## Formation energy of crystals that contain aluminium: screening for a target value

A crystal with a formation energy of -1.43 eV/atom (tolerance 0.05 eV/atom) is sought among 11 crystals that contain aluminium. Each candidate is calculated in turn, using PBEsol in VASP. For reference, the volume per atom of each candidate, known from previous calculations, is tabulated here.

| candidate | structure | volume per atom (Å³) |
|---|---|---|
| AlAgAs2P2 | C2 | 20.4 |
| NaAlSi | half-Heusler | 20.3 |
| Al2WMoN4 | P3m1 | 11.0 |
| AlGa7Sb2N6 | Pm | 15.2 |
| Nb3Al7Ru2 | Fmmm | 15.3 |
| ScAl5N6 | C2/m | 8.8 |
| Ti6AlSn | P-6m2 | 16.8 |
| LiAl3Ag2Te6 | P31m | 26.2 |
| TiNbAl2Cu4 | Pmm2 | 13.7 |
| AlFeAs2S6 | R3m | 20.8 |
| Ti3AlN4 | P3m1 | 11.6 |

For crystals that contain aluminium, a larger volume per atom has mostly been found together with a higher formation energy in earlier results. The next candidate was selected on this basis.

The first candidate is AlFeAs2S6. Its formation energy comes out as -0.23 eV/atom. This is too high, so a crystal with a smaller volume per atom is taken next: ScAl5N6, with 8.8 Å³. It gives -1.47 eV/atom. This result meets the target of -1.43 eV/atom, so the crystal sought has been found, after two runs.